Among 13 crystals of three elements, the search is for one with a mean nearest-neighbour distance of 2.65 Å within 0.02 Å, using PBE calculations in VASP, one candidate at a time. The following table gives the mean atomic mass of each candidate, which is already known.

<table>
<tr><th>candidate</th><th>structure</th><th>mean atomic mass (u)</th></tr>
<tr><td>Cu6PtIr</td><td>P-6m2</td><td>96</td></tr>
<tr><td>Al8CoCu3</td><td>C2</td><td>39</td></tr>
<tr><td>Pt4SiGe</td><td>Pmmn</td><td>147</td></tr>
<tr><td>Si3Ge3P8</td><td>Pm</td><td>39</td></tr>
<tr><td>Na6BiN</td><td>P-6m2</td><td>45</td></tr>
<tr><td>Al2PtIr</td><td>P4/mmm</td><td>110</td></tr>
<tr><td>Co4Ni3Cu5</td><td>Pmm2</td><td>61</td></tr>
<tr><td>Al3PtRh2</td><td>Cmmm</td><td>80</td></tr>
<tr><td>Pb5Te3Se2</td><td>R3m</td><td>158</td></tr>
<tr><td>Co3NiSn4</td><td>R3</td><td>89</td></tr>
<tr><td>HfSi2C3</td><td>P6_3mc</td><td>45</td></tr>
<tr><td>VMnP2</td><td>P-3m1</td><td>42</td></tr>
<tr><td>MnFeNi</td><td>I4mm</td><td>56</td></tr>
</table>

Among crystals of three elements, a higher mean atomic mass has mostly gone with a larger mean nearest-neighbour distance in earlier results. The choice of candidates follows this trend.

For Al3PtRh2, the first candidate, the mean nearest-neighbour distance comes out as 2.62 Å. The value lies below the target, so the search turns to a higher mean atomic mass and takes Co3NiSn4, at 89 u. This gives 2.61 Å. The result for Co3NiSn4 moved away from the target, against the rule of thumb, so the mean atomic mass is not all that counts. The search continues. Since the result is below the target, the next candidate has a higher mean atomic mass. The choice is Cu6PtIr (96 u), which gives 2.60 Å. Contrary to expectation, the value for Cu6PtIr is further from the target, showing that the mean atomic mass is not the only factor. The search continues from here. With the result too low, Al2PtIr is chosen for its higher mean atomic mass of 110 u. It yields 2.64 Å. This crystal is the one the search was looking for, found after four runs.